Using UPET at the PET-OMAD-S level, we search for the strain along [0001] under uniaxial stress at which AuSn (NiAs type) attains a mean nearest-neighbour distance of 2.8072 Å, to within 0.0020 Å. Runs are available exclusively at -1.5, -0.75, 0, +0.75 and +1.5 %, and no intermediate settings were examined.

The search begins at 0 %, where the value is 2.8160 Å. The result to date is too high. It is established that stretching a crystal usually moves its atoms apart, so the search continues with −0.75 %, for which a value of 2.8066 Å is obtained. Agreement with 2.8072 Å is thus achieved within the tolerance, concluding the search after two runs. Interpolation indicates that exactly 2.8072 Å corresponds to roughly −0.702 %.